**The thickness of a hydrogen-capped film with (10-11) faces at which C (R-3) reaches a target band gap**

The question was at which thickness of a hydrogen-capped film with (10-11) faces the band gap of C (R-3) comes to 3.548 eV, within 0.030 eV. We answered it with PBE calculations in SIESTA. The geometries come from an earlier relaxation with PBEsol. Runs can be performed at 4, 7.1, 10.3 and 13.4 Å, and at no other setting.

The first run, at 7.1 Å, gave 3.753 eV. Since one run alone gives no direction and the value was too high, a second run followed at 13.4 Å. It yielded 3.528 eV. This meets the tolerance. In total, the search required two runs.